## Finding the share of Hf replaced by Nb that gives SrHfO3 (Pnma) its desired density

At which share of Hf replaced by Nb does the density of SrHfO3 (Pnma) reach 6.6 g/cm³, within 0.1 g/cm³? Calculations with SevenNet-0 in SevenNet are used to answer this question. Calculations are available only at the following settings: 0, 25, 50, 75 and 100 %.

Starting at 0 % gives a value of 7.5 g/cm³. Since the first run already used an extreme setting and its result came out too high, there was no choice about the direction of the next step. That step was 50 %, with a result of 6.6 g/cm³. With this result inside the tolerance, the search is complete after two runs.